This search looks among 11 films that contain tellurium for one whose ionisation energy equals 5.58 eV, within 0.04 eV. Candidates are calculated one after the other with PBE in GPAW. The crystal structures used here were relaxed beforehand with r2SCAN. Earlier calculations provide the band gap for every candidate, as shown in the following table.

\begin{tabular}{lrrr}
\hline
candidate & crystal structure & film & band gap (eV) \\
\hline
CdHgTeS(11-20) & P3m1 & 8.7 Å & 1.178 \\
MgCd2Te2Se(010) & Cm & 6.7 Å & 1.841 \\
SnPb2Te2Se(100) & Imm2 & 8.9 Å & 0.543 \\
GeSnTe2(010) & Cm & 12.9 Å & 0.657 \\
Tl2CdGeTe4(100) & I-42m & 12.5 Å & 0.823 \\
HgCdTe2(11-20) & P3m1 & 11.5 Å & 0.978 \\
SnPbTeSe(100) & P4/nmm & 4.4 Å & 1.090 \\
AuTeI(001) & P2\_1/c & 7.1 Å & 1.238 \\
MgHgTeSe(11-20) & R3m & 4.4 Å & 2.220 \\
ZnCd2Te3(100) & Imm2 & 6.7 Å & 1.649 \\
Zn2TeSe(11-20) & R3m & 8.3 Å & 1.752 \\
\hline
\end{tabular}

Previous results for films that contain tellurium point to a common trend, in which candidates with a larger band gap mostly have a higher ionisation energy. This trend is used to pick the next candidate.

For the first candidate, SnPbTeSe(100), the calculation gives 4.61 eV.

To bring the value up, the next candidate should have a larger band gap. The choice is MgHgTeSe(11-20), at 2.220 eV, which gives 5.57 eV.

This value matches 5.58 eV within the tolerance, so this crystal is the one that was looked for.